**Finding the pressure that gives Ge (diamond) the wanted band gap**

For Ge (diamond), the task is to tune the pressure until the band gap is 0.17 eV to within 0.02 eV. The calculations were done with PBEsol in GPAW. Keep in mind that runs are only possible at 0, 2, 4 and 8 GPa, so the answer has to be one of those settings.

First run: 0 GPa, giving 0.00 eV.

Since the first run used an extreme setting and its value was too low, the search can only move one way from there. The next run, with 4 GPa, gave 0.26 eV.

The linear estimate from the last two runs is about 2.6 GPa. I used the nearest available setting, 2 GPa, and got 0.16 eV.

This one is inside the tolerance, which ends the search.